Using GPAW 26.7.0 with PBE0@PBE, we determine the biaxial strain in the (10-10) plane at which the band gap of Cs2Zn2Br3Cl3 (P-6m2) comes to 5.514 eV, allowing a tolerance of 0.002 eV. The geometries were taken from a preceding relaxation with PBE. Runs are limited to -1.2, 0, +1.2 and +2.4 %, and no intermediate settings are available.

The first run, at 0 %, gives 5.511 eV.

This is too low, and a single run does not show which way to go, so a second run is made at −1.2 %. It gives 5.519 eV.

The target of 5.514 eV falls between the results obtained for −1.2 % and 0 %, two adjacent settings, and both miss it by more than the tolerance. The search therefore ends with 0 % as the closest setting, at 5.511 eV. A straight line through the two results reaches the target near −0.5 %.